# Finding the thickness of a film with (100) faces that gives YB4 (P4/mbm) a chosen mean nearest-neighbour distance

We want to find the thickness of a film with (100) faces at which YB4 (P4/mbm) has a mean nearest-neighbour distance of 1.817 Å, with a tolerance of 0.004 Å. To do this, we run PET-MAD-S 1.6 calculations in UPET 0.3.1 at several settings. The calculations can only be run at the following settings: 3.5, 7.1, 10.6 and 14.2 Å.

At 14.2 Å, the starting point, the calculation yields 1.889 Å.

We started at the edge of the range of settings. That result was too high, which left only the settings on one side as candidates. Of these, 10.6 Å came next, with a result of 1.883 Å.

We are closer but not there yet. Continuing in the same direction to 7.1 Å, we find 1.873 Å.

Since the last step helped but did not reach the target, we take 3.5 Å, further along, and get 1.819 Å.

That is close enough to the target of 1.817 Å, and no further runs were needed. In total the search took four runs.